Which strain along [001] under uniaxial stress gives YNbCoAu (Amm2) a uniaxial stress of 0.179 GPa, within 0.040 GPa? This is found by calculation, with SevenNet-l3i5 in SevenNet. Runs are possible only at -1.5, -0.75, +0.75 and +1.5 %.

At -0.75 %, the first calculation gives -0.194 GPa. So far the result is too low. It is known that more stretching needs more tensile stress. The search therefore moves to +1.5 %, which gives 0.371 GPa. Drawing a straight line through the last two results puts the target near +0.74 %. At +0.75 %, the nearest available, the value is 0.187 GPa. This lies close enough to the target of 0.179 GPa, and the search stops after three runs.

All runs described above, in the order they were made:

| strain (%) | uniaxial stress (GPa) |
|---|---|
| -0.75 | -0.194 |
| 1.5 | 0.371 |
| 0.75 | 0.187 |